Picking from crystals of space group C2/m a crystal with the right minimum direct gap

I looked for one of 12 crystals of space group C2/m with a minimum direct gap of 1.736 eV within 0.070 eV, calculating the candidates one by one with vdW-DF-cx in SIESTA.

Earlier calculations already give us the mean nearest-neighbour distance for every candidate, listed here:

```
candidate   mean nearest-neighbour distance (Å)
LiNbO3                                   1.9937
Na2CO3                                   1.6884
WMoS4                                    2.4112
HfSnPb2O6                                2.1821
Ga2O3                                    1.8861
InBiO3                                   2.1965
ScInO3                                   2.0598
HfCd2SnO6                                2.0992
Li5NbO5                                  1.9942
TiO2                                     1.8582
Ge2OF2                                   1.9775
Ge6Te3Se2S                               2.8350
```

I chose candidates with one trend in mind: in earlier results for crystals of space group C2/m, those with a larger mean nearest-neighbour distance tend to have a smaller minimum direct gap.

1. First up was ScInO3, at 2.753 eV.
2. Since the result is above the target, I picked WMoS4, whose mean nearest-neighbour distance is larger, at 2.4112 Å. It came out at 1.558 eV.
3. That is too low, so the next candidate had a smaller mean nearest-neighbour distance: InBiO3, at 2.1965 Å. It gave 1.698 eV.

So this is the crystal in question, and the search ended after three runs.